This section determines, by PET-OMAD-S calculations in UPET, the biaxial strain in the (001) plane for which the volume per atom of KHf2BiO6 (Amm2) is 14.6 Å³, within 0.1 Å³. The setting can take only the values 0, +1.5, +3 and +4.5 %, and no others are available for calculation.

A first calculation at 0 % gives a value of 14.0 Å³. At this stage the result was too low. It is known that stretching a crystal usually gives it more volume. Accordingly, the search moved to +1.5 %, where the calculated value was 14.2 Å³. A linear estimate from the last two runs places the target near +4.5 %. The closest available setting is +4.5 %, which gives 14.7 Å³. As this is within the tolerance of the target value, no further runs were made. The search required three runs.